Which of 17 crystals of space group Immm has a band gap of 0.95 eV, within 0.10 eV? To answer this, I calculated the band gap of one candidate after another with LAK in VASP 6.6.1. For reference, the candidates and their mean nearest-neighbour distance, known from earlier calculations, are:

| candidate | mean nearest-neighbour distance (Å) |
|---|---|
| Li2PdO2 | 1.9723 |
| CuBiO2 | 1.9369 |
| HfSi2GeO8 | 1.8292 |
| Zr2NbO6 | 2.2097 |
| VMo3 | 2.7282 |
| HfSiGe2O8 | 1.8526 |
| YSc4N5 | 2.2705 |
| Y2ScN3 | 2.3664 |
| Zn3FeC4 | 1.7761 |
| HfSi2SnO8 | 1.8415 |
| TiMo3 | 2.7332 |
| Sr2PdO3 | 2.1992 |
| Si2GeSnO8 | 1.8262 |
| HfTiSi2O8 | 1.8373 |
| CoNi2Si6 | 2.3144 |
| Hf3SiO8 | 1.9161 |
| ScGa2N3 | 2.1235 |

For crystals of space group Immm, earlier calculations show that the band gap mostly falls as the mean nearest-neighbour distance rises: a larger mean nearest-neighbour distance usually comes with a smaller band gap. This guided my choice.

For the first candidate, YSc4N5, the calculation gives 0.62 eV.

Because this is too low, I picked Sr2PdO3 next, with a smaller mean nearest-neighbour distance (2.1992 Å). The calculation yields 0.69 eV.

A linear estimate from the last two points gives a mean nearest-neighbour distance of about 1.9344 Å, so I chose CuBiO2, whose mean nearest-neighbour distance of 1.9369 Å is the nearest among the remaining candidates. This gives 1.00 eV.

This crystal is therefore the one I was looking for.